Search among crystals of space group Pm for a given longitudinal speed of sound

The question is which of 16 crystals of space group Pm has a longitudinal speed of sound of 5.6 km/s, within 0.1 km/s. The longitudinal speed of sound is calculated for one candidate at a time with MACE-MPA-0 in MACE.

For each candidate, the mean nearest-neighbour distance is already known from earlier calculations:

| candidate | mean nearest-neighbour distance (Å) |
|---|---|
| MnFe4Ni3Pt2 | 2.54 |
| PtIr2RuSi4 | 2.42 |
| HfSi5N8 | 1.76 |
| Hf3Nb2Cr3N8 | 2.13 |
| Co2Ni2SiGe3 | 2.33 |
| Ti3CoSi4 | 2.43 |
| Zr2HfNiSi4 | 2.48 |
| Mg8TeSeS6 | 2.50 |
| SiGeSn4N8 | 1.90 |
| La2YScO6 | 2.16 |
| HfTa3Si3Ge | 2.54 |
| Pt4SiGe3 | 2.48 |
| Cs2Y2S3O | 2.74 |
| NiPd2RuSi4 | 2.39 |
| CoIr3Si4 | 2.37 |
| Ag2PdSn | 2.85 |

Earlier results for crystals of space group Pm show that those with a larger mean nearest-neighbour distance mostly have a lower longitudinal speed of sound, and this guides the choice.

The first candidate is CoIr3Si4, with a longitudinal speed of sound of 5.2 km/s.

With the result too low, Co2Ni2SiGe3 is chosen for its smaller mean nearest-neighbour distance of 2.33 Å. It yields 5.6 km/s.

Here the search stops, since this crystal meets the target within the tolerance.